This section finds the biaxial strain in the (100) plane that gives InAu10Bi (C2) a density of 17.34 g/cm³. The tolerance is 0.01 g/cm³. PBEsol calculations in GPAW 26.7.0 are used. Calculations can be done at -1.5, -1, -0.5 and 0 % only.

The search begins at -1 %, which gives 17.40 g/cm³. The value so far is too high. Since stretching a crystal usually lowers its density, the next setting is 0 %. It gives 17.27 g/cm³. A straight line through the last two runs reaches the target at about -0.54 %. The nearest available setting is -0.5 %. It gives 17.34 g/cm³. This lies within the tolerance. The search stops here, after three runs.

The following table gives every run in sequence.

```
strain (%)  density (g/cm³)
-1                    17.40
0                     17.27
-0.5                  17.34
```